### Finding a crystal with a chosen band gap among crystals that contain aluminium

I searched 12 crystals that contain aluminium for a band gap of 1.73 eV, allowing 0.20 eV either way, calculating one candidate at a time with rSCAN in GPAW 26.7.0. I took the crystal structures as relaxed with PBE and did not relax them again.

I already had the mean atomic mass of each candidate. The list follows.

```
candidate   structure  mean atomic mass (u)
AlCuS2          I-42d                  38.7
Al8SbP7            Cm                  34.7
AlP          wurtzite                  29.0
AlGa4InAs6       C222                  72.5
AlGa2InO6          R3                  37.7
AlCo        CsCl type                  43.0
Al2Ga2AsP3       Fmm2                  45.2
Al2O3             R3m                  20.4
AlInSbP          P3m1                  73.6
AlBN2            P3m1                  16.5
AlGaIn2O6       P-6m2                  42.2
Al4AsN3         P-43m                  28.1
```

The choice of candidates follows earlier results for crystals that contain aluminium: there, those whose mean atomic mass is higher mostly have a band gap that is smaller.

The first candidate was AlGa2InO6. Its band gap came out as 3.04 eV.

To bring the value down, I turned to a crystal with a higher mean atomic mass. That was Al2Ga2AsP3, at 45.2 u, which gave 1.78 eV.

Since this result is within the tolerance, I stopped here. This is the crystal the search was for.